## Finding the biaxial strain in the (0001) plane that gives NbVC2 (P-6m2) a chosen mean nearest-neighbour distance

The aim is to find the biaxial strain in the (0001) plane at which NbVC2 (P-6m2) has a mean nearest-neighbour distance of 2.132 Å, within 0.001 Å. The runs were made with PBE in SIESTA 5.4.2. The choice is limited to -3, -2, -1 and 0 %, since these are the only settings at which runs can be made.

The first run, at 0 %, gives 2.139 Å.

Here the value is too high, and stretching a crystal usually moves its atoms apart. This points to -1 % as the next setting, which yields 2.132 Å.

This result, 2.132 Å at -1 %, lies within the tolerance, and the search ends after two runs.